### Finding the biaxial strain in the (0001) plane that gives Bi4Te3S3 (R3m) a target band gap

We look for the biaxial strain in the (0001) plane at which Bi4Te3S3 (R3m) has a band gap of 0.46 eV, within 0.01 eV, and run LDA calculations in SIESTA to find it. A prior relaxation with r2SCAN+D3(BJ) provides the crystal structures for these calculations. Runs exist only at the following settings: -3, -1.5, 0, +1.5 and +3 %.

Starting at 0 %, the calculation gives 0.36 eV. The value lies below the target. A single run cannot tell the direction, so we try +3 % next and obtain 0.26 eV. From a linear estimate through the last two points, the target lies near −3.0 %. We take −3 %, the nearest setting, and get 0.46 eV. The target, 0.46 eV, is reached within the tolerance, and the search stops.